Adjusting pressure to reach a target lattice parameter a in Fe3Ni (Fm-3m)

The question is at which pressure the lattice parameter a of Fe3Ni (Fm-3m) reaches 5.6081 Å, within 0.0050 Å. We answer it with PBEsol calculations in VASP. Keep in mind that the calculations are available at 0, 3, 6, 9 and 12 GPa and at no other settings.

The first run, at 0 GPa, gives 5.6204 Å. The current value is too high, and pressure usually shortens the lattice parameters. This points to 6 GPa as the next setting. The run gives 5.5696 Å. The target lies between the results at 0 GPa and 6 GPa, so the next run is at 3 GPa, between the two. It gives 5.5941 Å. This search finds no acceptable setting. The results for the adjacent settings 0 GPa and 3 GPa lie on either side of 5.6081 Å, and both fall outside the tolerance. 0 GPa is closer, with 5.6204 Å. By linear interpolation, the target corresponds to roughly 1.4 GPa.